Calculations with PBEsol in VASP 6.6.1 are carried out at several values of the strain along [1-100] under uniaxial stress until the volume per atom of SiO2 (P6_222) lies within 0.010 Å³ of 13.762 Å³. Calculations are available at the following settings only: -3.6, -2.4, -1.2 and 0 %.

A first run at 0 % gives 13.856 Å³. The search has so far produced a value that is too high. Because stretching a crystal usually gives it more volume, it proceeds to -1.2 %, where the result is 13.796 Å³. Drawing a straight line through the two latest results gives roughly -1.9 %. The run is made at -2.4 %, the nearest available, and returns 13.734 Å³. Between the adjacent settings -2.4 % and -1.2 % the result passes through the target of 13.762 Å³, but neither value is within the tolerance. The best available is -2.4 %, at 13.734 Å³. By linear interpolation the target would be reached at about -1.9 %.

All runs are summarised in the table below, in chronological order.

| strain (%) | volume per atom (Å³) |
|---|---|
| 0 | 13.856 |
| -1.2 | 13.796 |
| -2.4 | 13.734 |